10 crystals that contain boron are candidates. Target band gap: 2.134 eV, within 0.090 eV. Each is calculated in turn with r2SCAN in VASP.

The table gives the formation energy of each candidate, taken from earlier calculations.

| candidate | structure | formation energy (eV/atom) |
|---|---|---|
| CaPdBN | P4/nmm | -1.060 |
| BSbAsP | R3m | 0.009 |
| Rb4B4Se9S3 | P1 | -0.716 |
| RbBSe3 | P2_1/c | -0.670 |
| B5As2P3 | Imm2 | -0.327 |
| InTlB2O6 | R-3 | -2.025 |
| In4B2Sb3As3 | C2 | -0.017 |
| Ta3V3B8 | Cm | -0.817 |
| Al2B3N5 | R3m | -1.142 |
| Sc3B5N8 | Cm | -1.217 |

The choice is guided by earlier results for crystals that contain boron: where the formation energy is higher, the band gap is mostly smaller. First candidate: Rb4B4Se9S3, band gap 2.003 eV. That is too low, so the next candidate has a lower formation energy: Ta3V3B8, with -0.817 eV/atom. It gives 0.000 eV. Ta3V3B8 moved away from the target, against the rule of thumb, so formation energy is not all that counts. The search continues. Since the value is too low, the next candidate should have a lower formation energy. That is InTlB2O6, at -2.025 eV/atom, and it yields 2.116 eV. This crystal meets the target of 2.134 eV within tolerance. Search ends.